Starting from 9 crystals that contain aluminium, candidates were calculated one by one with SCAN in VASP to find one with a volume per atom of 14.344 Å³, within 0.300 Å³.

The mean atomic mass of every candidate was already known and is listed below.

| candidate | mean atomic mass (u) |
|---|---|
| AlAs (rock salt) | 51 |
| AlN (P6_3/mmc) | 20 |
| AlIn2N3 (I-4m2) | 50 |
| Al3GaIn4N8 (Cm) | 45 |
| Sc2AlInO6 (R3) | 33 |
| TaAl (P-3m1) | 104 |
| TiAl2PbO6 (P4/mmm) | 41 |
| LaAlO3 (cubic perovskite) | 43 |
| Al2In (CdI2 type) | 56 |

Earlier results for crystals that contain aluminium showed that those with a higher mean atomic mass mostly had a larger volume per atom. This guided the choice of candidates. First, Al3GaIn4N8 was calculated, giving 12.958 Å³. The result was below the target, and the next candidate was chosen with a higher mean atomic mass. This was Al2In (56 u), which gave 19.442 Å³. A linear estimate from the last two results placed the target near a mean atomic mass of 47 u. The closest remaining candidate was AlIn2N3, at 50 u, which gave 13.610 Å³. The straight line through the two latest results met the target at a mean atomic mass of about 51 u, and AlAs, at 51 u, was the nearest candidate left. It gave 18.101 Å³. No crystal was found. Over four runs, the computed values, together with the search rule, narrowed the expected mean atomic mass to the range from 50 u to 51 u. No untried candidate lay in this range. The closest computed value was 13.610 Å³, for AlIn2N3.